The question considered is which share of N replaced by Si brings the lattice parameter a of InN (rock salt) to 4.790 Å, with a tolerance of 0.030 Å. It is answered by PBE calculations in Quantum ESPRESSO. The search is restricted to the computed settings, namely 0, 6.25, 12.5 and 25 %.

At 25 %, the initial calculation yields 5.436 Å. The search began at the end of the range of settings. That result exceeded the target, which leaves settings in only one direction. Accordingly, 12.5 % followed, with a result of 4.864 Å. The direction was correct, but the target was not yet reached. At 6.25 %, the result is 4.788 Å. The search therefore ends, having required three runs in total. An interpolation between the runs places the exact value of 4.790 Å near 6.41 %.